**A screen of crystals that contain hafnium by band gap**

To find a crystal with a band gap of 3.8 eV within 0.2 eV among 9 crystals that contain hafnium, candidates are calculated one after another with LDA in GPAW 26.7.0. The crystal structures had been relaxed beforehand with PBE.

For all candidates, the mean atomic mass is available beforehand:

```
candidate           mean atomic mass (u)
BaCaHf2O6 (P4/mmm)                  63.0
HfSi3O8 (P-4)                       32.6
Zr2Hf3N5 (C2/m)                     78.8
BaCaHf2O6 (P4mm)                    63.0
HfTiO4 (I-4m2)                      48.4
HfSO5 (Pnma)                        41.5
ZrHfSiGeO8 (I-4)                    41.5
HfTaFe4 (P6_3mc)                    97.1
HfNiPtSi2 (I-4m2)                   97.7
```

For crystals that contain hafnium, earlier results link a higher mean atomic mass with a smaller band gap in most cases, which indicates where to look next.

1. Calculation starts with HfTaFe4, whose band gap comes out at 0.0 eV.
2. This is too low, so a crystal with a lower mean atomic mass is next: HfTiO4, with 48.4 u. It gives 2.2 eV.
3. The next candidate, HfSi3O8, has a lower mean atomic mass of 32.6 u, chosen because the last result was too low. Its result is 5.0 eV.
4. This is too high, so a crystal with a higher mean atomic mass is next: HfSO5, with 41.5 u. It gives 3.9 eV.

With this result the crystal sought is found, and no further candidates are examined.